Which of 9 crystals of four elements has a density of states near the Fermi level of 0.481 states/eV per atom, within 0.020 states/eV per atom? The density of states near the Fermi level is calculated with WC in ABINIT, one candidate at a time. These calculations start from structures that had already been relaxed with PBEsol. The table below lists the candidates with their mean atomic mass, which is already known.

```json
[
  {"candidate": "ScTaCO", "structure": "P-6m2", "mean atomic mass (u)": 63.5},
  {"candidate": "Li3Hf2Ir3B", "structure": "R3m", "mean atomic mass (u)": 107.3},
  {"candidate": "Ti3TaSi3Ge", "structure": "Pm", "mean atomic mass (u)": 60.2},
  {"candidate": "YNi2B2C", "structure": "I4/mmm", "mean atomic mass (u)": 40.0},
  {"candidate": "TiNbPb2O6", "structure": "Pmm2", "mean atomic mass (u)": 65.1},
  {"candidate": "ScTaGeO", "structure": "P-6m2", "mean atomic mass (u)": 78.6},
  {"candidate": "CrMoCN", "structure": "P3m1", "mean atomic mass (u)": 43.5},
  {"candidate": "FeRuBi2O6", "structure": "R3", "mean atomic mass (u)": 67.1},
  {"candidate": "AlRuBi2O6", "structure": "Fm-3m", "mean atomic mass (u)": 64.2}
]
```

Among crystals of four elements, a higher mean atomic mass mostly goes with a higher density of states near the Fermi level, according to earlier results. This helps us choose the next candidate.

The first candidate is Ti3TaSi3Ge, and its density of states near the Fermi level comes out as 0.595 states/eV per atom. The result is above the target. The next candidate should have a lower mean atomic mass, so we take CrMoCN (43.5 u) and obtain 0.485 states/eV per atom. That matches the target of 0.481 states/eV per atom, and the search is complete.